For LaAgO3 (cubic perovskite), we look for the pressure that gives a volume per atom of 12.78 Å³, accepting a deviation of 0.05 Å³. The runs are done with SevenNet at the SevenNet-l3i5 level. No settings other than 0, 5, 10 and 15 GPa can be used for a run.

Run 1 is made at 0 GPa. Result: 13.86 Å³. Known from physics: pressure lowers the volume per atom. With the current value too high, the search moves to 10 GPa and obtains 13.10 Å³. A straight line through the last two runs reaches the target at about 14.2 GPa. The nearest available setting is 15 GPa, which gives 12.77 Å³. This lies within the tolerance around the target of 12.78 Å³, so the search ends after three runs.